This entry looks for the thickness of a film with (001) faces at which KF (rock salt) has a band gap of 5.321 eV, within 0.006 eV. The runs use PBEsol in Quantum ESPRESSO. Calculations can be run at 5.3, 10.6, 16 and 21.3 Å and at no other settings.

Starting at 10.6 Å gives a value of 5.288 eV.

This falls short of the target. To learn which way the value moves, the next run is at 21.3 Å. The result is 5.323 eV.

The search ends here, after two runs. The result is within the tolerance.